The uniaxial stress of Ni2PdSi3 (P4mm) as a function of strain along [100] under uniaxial stress

At which strain along [100] under uniaxial stress does Ni2PdSi3 (P4mm) have a uniaxial stress of 0.23 GPa, within 0.05 GPa? Calculations with LDA in VASP provide the answer. We cannot choose the setting freely, because runs are possible only at -2, -1, +1 and +2 %.

A first calculation at −1 % yields −0.21 GPa. As more stretching needs more tensile stress, and the present value is too low, the search moves towards +2 %. With this setting we obtain 0.52 GPa.

Drawing a straight line through the last two results, we expect the target near +0.8 %. We run the closest available setting, +1 %, and obtain 0.20 GPa. This result is close enough to the target of 0.23 GPa, and the search stops after three runs.